Goal: find the strain along [010] under uniaxial stress that brings the uniaxial stress of Ga5As3P2 (Imm2) to 1.981 GPa within 0.200 GPa, using PET-OMAD-S calculations in UPET. For this check, calculations are possible at -2, -1, +1 and +2 % only, and I cannot add intermediate settings.

A first calculation at -2 % yields -2.227 GPa. It is known that more stretching needs more tensile stress. The value I have is too low, so I stepped to -1 % on the appropriate side and obtained -1.092 GPa.

From the last two runs, a linear estimate points to about +1.7 %, so I chose +2 % as the nearest available setting. It gives 2.056 GPa. The result is within tolerance of the target, so no further runs are needed. Total: three runs.

For reference, I have collected all runs in the table that follows, in the order in which they were made.

| strain (%) | uniaxial stress (GPa) |
|---|---|
| -2 | -2.227 |
| -1 | -1.092 |
| 2 | 2.056 |